### Locating a required effective hole mass among crystals of three elements

Calculations with PBEsol in GPAW are used to find which of 10 crystals of three elements has an effective hole mass of 1.402 mₑ to within 0.070 mₑ, treating one candidate at a time.

Values of the band gap from earlier calculations are available for all candidates and are collected below.

| candidate | band gap (eV) |
|---|---|
| InTlTe5 (I-4) | 0.358 |
| ScNbO4 (I-4m2) | 1.830 |
| YNbO4 (P2_1/c) | 2.173 |
| Ca4H7F (P-43m) | 0.884 |
| Ca6HfO8 (Fm-3m) | 4.103 |
| SiCO4 (C222_1) | 6.398 |
| CaMg2Se3 (P-3m1) | 2.260 |
| MgZn5Se6 (R3) | 1.424 |
| NaLiS3 (Cmc2_1) | 0.897 |
| LiTlI2 (P4/mmm) | 1.433 |

Among crystals of three elements, earlier results indicate that a larger band gap mostly goes with a larger effective hole mass. The search uses this as a guide.

The search starts with Ca4H7F, for which the calculation gives 0.320 mₑ. To bring the result up, a candidate with a larger band gap is needed. The next calculation is for CaMg2Se3, with a band gap of 2.260 eV, and gives 0.382 mₑ. Since the value falls short of the target, the next candidate should have a larger band gap. The calculation for Ca6HfO8, whose band gap is 4.103 eV, gives 1.305 mₑ. Because the result lies below the target, the choice falls on a crystal with a larger band gap, namely SiCO4 (6.398 eV). The calculated value is 1.930 mₑ. This concludes the search without a suitable crystal. The computed values, read together with the search rule, indicate that the wanted band gap lies between 4.103 eV and 6.398 eV. The list of untried candidates contains none in that range. The nearest result was 1.305 mₑ, found for Ca6HfO8.